For WN (WC type) we set out to find the biaxial strain in the (0001) plane at which its strain normal to the plane reaches 1.09 %, within 0.10 %, by calculation with PBEsol in GPAW. The calculations could only be carried out at -1.6, -0.8, +0.8 and +1.6 %, so the answer has to be read from these settings.

The first run, at -0.8 %, gave 0.55 %. Since a crystal that is stretched in a plane usually gets thinner across it, and the value found so far was too low, the search shifted to -1.6 %, where the result was 1.13 %. That is close enough to the target of 1.09 %, and no further runs were needed. The runs suggest, by interpolation, that the precise value of 1.09 % would be obtained at around -1.545 %.